Control of the lattice parameter a of NbCl4 (C2/m) by the pressure

Calculations with PBE+D3(BJ) in GPAW are used to find the pressure that brings the lattice parameter a of NbCl4 (C2/m) to 11.5233 Å, within 0.0200 Å. Calculations are available only at the following settings: 0, 0.5, 1 and 2 GPa.

At 0 GPa, the first run yields 11.6640 Å. The result is too high, and because pressure usually shortens the lattice parameters, the next setting is 0.5 GPa. It yields 11.5169 Å. With 11.5169 Å at 0.5 GPa, the target of 11.5233 Å is met after two runs. Between the runs, an interpolated value of exactly 11.5233 Å lies at about 0.478 GPa.